Calculations with PBE in SIESTA determine the effective hole mass of 12 crystals of three elements, one at a time, until one comes to 1.0 mₑ, within 0.1 mₑ. All calculations use crystal structures relaxed previously with r2SCAN. Earlier calculations give the minimum direct gap for every candidate, as listed below.

| candidate | minimum direct gap (eV) |
|---|---|
| ScTaO4 (I4_1/a) | 4.064 |
| AgSbS2 (C2/c) | 1.533 |
| ZrTiO4 (Pmmm) | 1.876 |
| HfSn5N8 (I-4) | 0.408 |
| ZrSiO4 (P2_12_12) | 3.098 |
| Zr3Ge3N8 (C2) | 1.565 |
| LiAg7O4 (R-3m) | 0.454 |
| Rb2CO3 (P6_3/mcm) | 3.921 |
| LiNbS3 (R3c) | 1.067 |
| AlGaS3 (Cc) | 2.336 |
| ScNbO4 (Cmmm) | 2.159 |
| Ag3AsS3 (R3c) | 1.597 |

Earlier results for crystals of three elements show that those with a larger minimum direct gap mostly have a larger effective hole mass. This trend guided the choice of candidates.

For Rb2CO3, the first candidate, the effective hole mass comes out as 2.9 mₑ. With the value too high, the next candidate is LiNbS3, with a smaller minimum direct gap (1.067 eV). It yields 0.8 mₑ. A straight line through the last two results puts the target at a minimum direct gap of about 1.339 eV. AgSbS2 comes nearest among those left, at 1.533 eV, and gives 1.1 mₑ. This crystal satisfies the target, and no further candidates are needed.